The question was at which pressure the mean nearest-neighbour distance of InP (zinc blende) comes to 2.58 Å, within 0.01 Å. We answered it with PBE calculations in VASP 6.6.1. The calculations are limited to 0, 2, 4 and 8 GPa.

We started at 4 GPa and obtained 2.53 Å. So far the result is too low. It is known that pressure usually brings the atoms closer together. The search therefore moves to 2 GPa. There the value is 2.55 Å. A linear estimate from the last two runs places the target near -1.0 GPa. We used the nearest available setting, 0 GPa, and obtained 2.58 Å. This lies within the tolerance of the target value. No further runs are needed.

All runs are collected in the following table in chronological order.

```
pressure (GPa),mean nearest-neighbour distance (Å)
4,2.53
2,2.55
0,2.58
```